The goal is a net spin moment per atom of 2.212 μB, with a tolerance of 0.050 μB, among 12 films that contain iron. We work through them one by one with PBE calculations in SIESTA. The structures weren't relaxed again. They had been relaxed with PBEsol before. Earlier calculations give us the density of states near the Fermi level for each candidate. They are collected here:

```
candidate          crystal structure                    film  DOS within 0.2 eV of the Fermi level (states/eV per atom)
MnFe2Ni3(001)                   P2/m                  18.2 Å                                                       0.89
FeCo2Ge(110)                 Heusler                   4.0 Å                                                       0.89
MnFeCo(100)                     Fmm2                   4.1 Å                                                       1.31
FeCo2Pt(110)                    Pmmm                   4.2 Å                                                       0.98
FeNiB2(010)                        –  7 Å, Fe at the surface                                                       0.55
Fe2Ni3(001)                        –  9 Å, Fe at the surface                                                       1.22
Fe2O3(0001)                     R-3c                   6.6 Å                                                       0.78
FeCu(11-20)                     R-3m                   8.7 Å                                                       0.77
CrFeTe2(10-10)                 P-3m1                   3.5 Å                                                       0.57
FePd(11-20)                     R-3m                   4.0 Å                                                       0.95
AlFe(110)                  CsCl type                   6.0 Å                                                       1.24
Fe3Co2Ni5B10(010)                  –  7 Å, Co at the surface                                                       0.53
```

For films that contain iron, the density of states near the Fermi level and the net spin moment per atom have mostly risen together in earlier results: a higher density of states near the Fermi level, a larger net spin moment per atom. That tells us where to look next.

First we calculate FeCo2Ge(110). The result is 1.302 μB. We're under the target, so the next candidate should have a higher density of states near the Fermi level. AlFe(110) has 1.24 states/eV per atom, and it comes out at 0.827 μB. The rule of thumb doesn't hold for AlFe(110): the result got further from the target, so other things matter besides the density of states near the Fermi level. Since that's too low, we look for a higher density of states near the Fermi level. For MnFeCo(100) the density of states near the Fermi level is 1.31 states/eV per atom, and the result is 2.238 μB. That meets the target of 2.212 μB within the tolerance, so this crystal is the answer. The search took three runs.